Mean nearest-neighbour distance of TaRe (Cmmm) as a function of strain along [010] under uniaxial stress

We want the strain along [010] under uniaxial stress that brings the mean nearest-neighbour distance of TaRe (Cmmm) to 2.703 Å. A deviation of up to 0.001 Å is accepted. The runs use LDA, in VASP 6.6.1. Calculations can be run at -0.5, 0, +0.5 and +1 %, and at no other setting.

To begin, we take 0 %. This yields 2.711 Å.

The value is above the target. To find out which way to move, we add a run at -0.5 %. This gives 2.715 Å.

From the last two runs, a linear estimate gives roughly +1.00 %. The closest setting we can use is +1 %. There the value is 2.703 Å.

This meets the target of 2.703 Å. We stop here.